## Crystals that contain sodium: screening for a target maximum zone-centre phonon frequency without LO shift

Which of 16 crystals that contain sodium has a maximum zone-centre phonon frequency without LO shift of 304.1 cm⁻¹, within 10.0 cm⁻¹? We calculate the maximum zone-centre phonon frequency without LO shift one candidate at a time with LDA in SIESTA.

For each candidate, the bulk modulus is already known from earlier calculations:

\begin{tabular}{lrr}
\hline
candidate & structure & bulk modulus (GPa) \\
\hline
NaLi5Bi2 & P3m1 & 26 \\
NaLi5P2 & P3m1 & 40 \\
BaNa2S2 & P-3m1 & 42 \\
NaLi2Pb & Heusler & 28 \\
NaAlGe & half-Heusler & 53 \\
NaAg2 & cubic Laves & 67 \\
CsNa2Bi & Heusler & 20 \\
NaCu2 & cubic Laves & 84 \\
NaLiCl2 & P4/mmm & 35 \\
NaLi5As2 & P3m1 & 37 \\
Na3As & P6\_3/mmc & 27 \\
Na2MgZnAs2 & P-4m2 & 45 \\
NaTaO2 & P6\_3/mmc & 183 \\
NaLiSe & P4/nmm & 32 \\
CsNa2P & Heusler & 26 \\
CsNa2As & Heusler & 24 \\
\hline
\end{tabular}

The search relies on earlier results for crystals that contain sodium, in which a higher bulk modulus mostly comes with a higher maximum zone-centre phonon frequency without LO shift.

Our first calculation, for NaLiSe, yields a maximum zone-centre phonon frequency without LO shift of 395.6 cm⁻¹. We are above the target and move to a lower bulk modulus: CsNa2Bi, at 20 GPa, yields 131.6 cm⁻¹. The linear estimate through the last two points is a bulk modulus of 28 GPa. The nearest candidate still open is NaLi2Pb, with 28 GPa. The result is 300.9 cm⁻¹. The result identifies this crystal as the one sought, which completes the search.